We have 13 crystals of space group I-4 that contain selenium and want the one whose linear thermal expansion coefficient at 300 K is 13.7 ×10⁻⁶/K, within 0.3 ×10⁻⁶/K. Each candidate gets its own PBEsol calculation in VASP, one after another.

From earlier calculations we already know the shear modulus of each candidate, which is listed here:

```
candidate,shear modulus (GPa)
Al2CdSe4,20
ZnAlInSe4,21
ZnAlGaSe4,26
GaInCu2Se4,26
AlInHgSe4,16
Ga2CdSe4,20
AlInCdSe4,18
GeSnSe4,9
AlGaCu2Se4,30
In2CdSe4,15
In2HgSe4,15
ZnGaInSe4,22
AlPSe4,14
```

For crystals of space group I-4 that contain selenium, earlier results show that the shear modulus and the linear thermal expansion coefficient at 300 K mostly move in opposite directions, with a higher shear modulus going along with a smaller linear thermal expansion coefficient at 300 K, and that guides the search. The first calculation is for AlInHgSe4, and the result is 8.0 ×10⁻⁶/K. The value is too low. The next choice is therefore GeSnSe4, which has a lower shear modulus of 9 GPa, and its result is 13.8 ×10⁻⁶/K. That settles it: this crystal is the one we were looking for.